Using r2SCAN in GPAW, I searched for the pressure at which MnHO2 (P2_1/c) has a density of 4.634 g/cm³, within 0.040 g/cm³. I can only run the calculation at the following settings: 0, 4, 8 and 16 GPa.

I started at 0 GPa, which gives 4.280 g/cm³. So far the value is too low. Since pressure raises the density, I moved to 8 GPa, which gives 4.553 g/cm³. Since the step went the right way but stopped short, I continued to 16 GPa, which gives 4.767 g/cm³. Between the adjacent settings 8 GPa and 16 GPa, the results bracket 4.634 g/cm³, but both miss it by more than the tolerance. The closest is 8 GPa, which gives 4.553 g/cm³. Interpolating linearly, I would expect 4.634 g/cm³ at about 11.0 GPa.